For ZnS (wurtzite), we searched for the share of Zn replaced by Hg that brings the volume per atom to 24.6 Å³, allowing a deviation of 0.3 Å³, using Stillinger-Weber as implemented in LAMMPS 22 Jul 2025. Runs are available at 0, 25, 50, 75 and 100 % and at no other settings.

Beginning at 50 %, we find 22.3 Å³. Since the result is too low and one run alone does not show the direction, a second run followed at 100 %. It yields 25.1 Å³. Between 50 % and 100 % the result passes the target. A run at 75 %, within that range, gives 23.7 Å³. We could not find a setting within the tolerance of the target. The neighbouring settings 75 % and 100 % give results on either side of 24.6 Å³, and 100 % is the closer one at 25.1 Å³. A linear estimate between them reaches the target near 91 %.